A search over the biaxial strain in the (0001) plane for a chosen minimum direct gap of Ga3AlN4 (R-3m)

The question here is which biaxial strain in the (0001) plane brings the minimum direct gap of Ga3AlN4 (R-3m) to 1.869 eV within 0.020 eV, and we address it with r2SCAN+D3(BJ) in VASP 6.6.1. All structures had previously been relaxed with PBE, a different method from the one used for the properties. Runs were possible at -0.75, 0, +0.75 and +1.5 % and at no other settings, which limits the question to these points.

Starting at −0.75 %, the calculation returns 2.078 eV. With the first run at a limit of the range and its value too high, the search could move in one direction only. It turned next to 0 %, and the result was 1.994 eV. Continuing in the same direction, a run at +1.5 % gives 1.723 eV, since the last step had not gone far enough. Drawing a straight line through the last two results places the target near +0.69 %. The run at +0.75 %, the nearest possible setting, gives 1.858 eV. This meets the target of 1.869 eV within the tolerance, and the search stops.